To find the pressure that brings the lattice parameter c of ZrMoSiGe (Pmmm) to 4.5936 Å (within 0.0090 Å), I ran a series of r2SCAN calculations with VASP. The choice is limited to 0, 3, 6 and 12 GPa, so any answer has to be one of those.

I started at 0 GPa, which gives 4.6894 Å. At this point the result is too high. The physics helps here: pressure usually shortens the lattice parameters. So 3 GPa is the sensible next step, and it returns 4.6382 Å. Drawing a straight line through the last two points puts the target near 5.6 GPa. The closest setting I can use is 6 GPa, and it gives 4.5913 Å. That is within the tolerance, so the search stops here.